# Matching a target mean nearest-neighbour distance within a set of crystals of space group P2_1/m

Among 12 crystals of space group P2_1/m, we look for a mean nearest-neighbour distance of 2.3569 Å, give or take 0.0300 Å. The candidates are calculated one after another using PBEsol in VASP.

Below, each candidate is listed with its mean atomic mass, which we already know.

```
candidate   mean atomic mass (u)
Al6Se7                        55
SbSI                          94
MgCd3S4                       61
LiPdPt3                      140
Al2AsP                        40
KBrO3                         33
SbAs                          98
Ba2GeSe2S2                    81
HfSn2N4                       67
RbHfAgTe3                    126
ZnSnO2                        54
HfNbO4                        56
```

Earlier results for crystals of space group P2_1/m show that those with a higher mean atomic mass mostly have a larger mean nearest-neighbour distance. We use this to guide the choice.

We start with SbSI, whose mean nearest-neighbour distance comes out as 2.7091 Å.

Too high. We move to MgCd3S4, whose mean atomic mass is lower at 61 u, and get 2.6559 Å.

That is too high, so the next candidate should have a lower mean atomic mass: Al2AsP, with 40 u. It gives 2.3685 Å.

That matches the target of 2.3569 Å, so this is the crystal we were looking for, found after three runs.